Here the question is which of 10 antimony-doped crystals reaches a substitution energy of 2.959 eV, give or take 0.200 eV. The substitution energy is computed for one candidate at a time, with PET-OMat-S in UPET 0.3.1.

Earlier calculations provide the distance to the site's neighbours of all candidates, listed here.

| candidate | crystal structure | defect | mean distance to neighbours (Å) |
|---|---|---|---|
| Pd | fcc | Sb-doped, cell of 27 atoms | 2.80 |
| Pb6Te5Se | P-3m1 | Sb-doped, cell of 36 atoms | 3.10 |
| Rb2TiCl6 | Fm-3m | Sb-doped, cell of 36 atoms | 2.55 |
| Mg6SeS5 | P3m1 | Sb-doped, cell of 48 atoms | 2.74 |
| PtSe | P4_2/mmc | Sb-doped, cell of 32 atoms | 2.55 |
| SiGeO4 | Cmmm | Sb-doped, cell of 24 atoms | 2.00 |
| MgSiO3 | R-3 | Sb-doped, cell of 40 atoms | 2.08 |
| MgCu4Sn | F-43m | Sb-doped, cell of 24 atoms | 2.99 |
| GaCu2Bi | P-6m2 | Sb-doped, cell of 32 atoms | 2.64 |
| Zn5Be2Se3S4 | R3m | Sb-doped, cell of 42 atoms | 2.49 |

For antimony-doped crystals, earlier results suggest that the substitution energy is mostly lower where the distance to the site's neighbours is larger. We use this as a guide.

1. First, Sb-doped PtSe is calculated, with a result of 0.749 eV.
2. Because the last result is too low, the next choice is Sb-doped SiGeO4, a crystal with a smaller distance to the site's neighbours (2.00 Å). It gives 2.927 eV.

This matches the target of 2.959 eV within the tolerance, so this crystal is the one we were looking for, found after two runs.